Using GPAW 26.7.0 with LDA, we looked for the pressure at which BP (wurtzite) attains a lattice parameter a of 3.144 Å, accepting results within 0.002 Å. Runs are available at 0, 1.5, 3 and 6 GPa and at no other settings.

Our first calculation was done at 1.5 GPa. It yields 3.151 Å. The value so far is too high. Since pressure usually shortens the lattice parameters, the next run moved to 3 GPa, which gave 3.143 Å. The result falls within the tolerance, so this setting is the one we keep. By interpolation between the runs, the setting for exactly 3.144 Å is about 2.81 GPa.